This experiment determines, with PBE in Quantum ESPRESSO 7.5, the pressure at which BaZnSe2 (P3m1) has a volume per atom within 0.100 Å³ of 32.307 Å³. The available settings are limited to 0, 0.5, 1, 1.5 and 2 GPa, and each run uses one of these.

Starting at 0 GPa, the calculation yields 34.642 Å³. The current result is too high. It is known that pressure lowers the volume per atom, so the search moves to 0.5 GPa, where the value is 33.999 Å³.

On a linear estimate the target lies at about 1.82 GPa. Of the settings available, 2 GPa is nearest. It gives 32.357 Å³. This meets the target of 32.307 Å³ within the tolerance, and the search stops here.